The question is this. At what biaxial strain in the (001) plane does the density of B2SbAs (P-4m2) reach 5.674 g/cm³, within 0.010 g/cm³? We answer it with PBEsol calculations in VASP 6.6.1. Bear in mind that the runs are limited to 0, +1.2, +2.4 and +3.6 %.

At 0 %, the starting point, the value is 5.764 g/cm³. So far the value is too high. Since stretching a crystal usually lowers its density, the search moves to +2.4 %. The result is 5.577 g/cm³. A straight line through the last two runs reaches the target at about +1.2 %. The nearest setting available is +1.2 %. It gives 5.668 g/cm³. The target is met, so the search finishes.

The following table gathers the runs just described. The order is that in which they were made.

```
strain (%)  density (g/cm³)
0                     5.764
2.4                   5.577
1.2                   5.668
```